Question: at which pressure does the lattice parameter a of Y2TaNbO8 (C222) come to 5.6398 Å, within 0.0020 Å? I answer it with PBE calculations in VASP 6.6.1. Runs are possible at 0, 1.5, 3 and 6 GPa only.

First run, at 0 GPa: 5.6862 Å.

So far the result is too high. I know that pressure usually shortens the lattice parameters. That points to 3 GPa, and there I got 5.6620 Å.

From a straight line through the last two runs: about 5.8 GPa. Next run at 6 GPa, the closest I can use. Result: 5.6404 Å.

This is within tolerance: 5.6404 Å at 6 GPa, after three runs.